# Finding the share of Ta replaced by Bi at which Ta2O5 (Cmmm) reaches a target gap between filled and empty levels

Problem: for Ta2O5 (Cmmm), which share of Ta replaced by Bi brings the gap between filled and empty levels to 3.4 eV within 0.1 eV? Each trial is an HSE06 calculation in the unnamed plane-wave code. The available settings are limited to 0, 8.33, 12.5 and 25 %.

A first run at 12.5 % yields 2.8 eV. Too low. A single run does not tell the direction, so we try 0 % as well and get 3.7 eV. The target lies between the results at 0 % and 12.5 %, so 8.33 %, between the two, comes next. It gives 3.3 eV. The result meets the target 3.4 eV within the tolerance, so no further run is needed.